Which of 15 crystals of space group P3m1 has a formation energy of −0.4381 eV/atom, within 0.1000 eV/atom? Candidates are calculated one by one with LDA in VASP.

Already at hand is the mean atomic mass of every candidate:

| candidate | mean atomic mass (u) |
|---|---|
| ZrSeS | 67 |
| ZrCr2MoN4 | 43 |
| Zn5CdS3O3 | 49 |
| SiPbAs2 | 96 |
| GdScO3 | 50 |
| Al5BPN5 | 21 |
| ZrNb2CN2 | 53 |
| Al3Ga5Sb5N3 | 68 |
| AlWN2 | 60 |
| Mg2SeS | 40 |
| Mg5HgTe6 | 91 |
| Rb2KNb3O9 | 42 |
| SiSnAs2 | 74 |
| MgHfN2 | 58 |
| Al5GaPN5 | 25 |

Earlier results for crystals of space group P3m1 show that a higher mean atomic mass mostly goes with a higher formation energy. This guides the choice.

A first run on Zn5CdS3O3 returns a formation energy of −1.1239 eV/atom. The last result is below the target, so the search moves to a higher mean atomic mass. AlWN2, with 60 u, gives −0.9400 eV/atom. Linear estimate from the last two results: a mean atomic mass near 90 u. Of the remaining candidates, Mg5HgTe6, at 91 u, comes nearest. Result: −0.7194 eV/atom. To bring the value up, the next candidate has a higher mean atomic mass: SiPbAs2 (96 u). It returns 0.2661 eV/atom. No match was found. Given the rule that guided the search and the values found so far, the mean atomic mass of the wanted crystal should fall between 91 u and 96 u. Every untried candidate lies outside that range. The nearest value came from Mg5HgTe6, at −0.7194 eV/atom.